Among 9 crystals that contain nitrogen, we look for one whose elastic constant C44 is 153.37 GPa, to within 3.00 GPa. Each candidate is calculated separately with MACE-MPA-0, using MACE. For reference, we list the formation energy of each candidate. These values come from earlier calculations.

| candidate | formation energy (eV/atom) |
|---|---|
| ZrTaN2 (P-6m2) | -1.4151 |
| Al2PN (P-4m2) | -0.8404 |
| HfNbCrN3 (P3m1) | -1.0813 |
| Ti3V2CN4 (R-3m) | -1.3405 |
| Ti2Mo2CN3 (P3m1) | -0.7555 |
| HfTa4NbC2N4 (P3m1) | -0.8097 |
| Ti2NbVN4 (R3m) | -1.3792 |
| Nb3CN2 (P-6m2) | -0.7354 |
| In2CN (R-3m) | 0.9001 |

For crystals that contain nitrogen, earlier results suggest a simple trend: the formation energy and the elastic constant C44 tend to move in opposite directions, so a higher formation energy mostly means a lower elastic constant C44. We let this trend guide the search. The first candidate is Ti2NbVN4, and its elastic constant C44 comes out as 171.16 GPa. That lies above the target, so we look for a higher formation energy. The choice is Al2PN, whose formation energy is -0.8404 eV/atom, and the result is 79.85 GPa. The last two results give a linear estimate. The target should lie at a formation energy of about -1.2742 eV/atom. Among those left, Ti3V2CN4 is closest at -1.3405 eV/atom. It yields 154.70 GPa. This is close enough to the target, so we have found the crystal in question.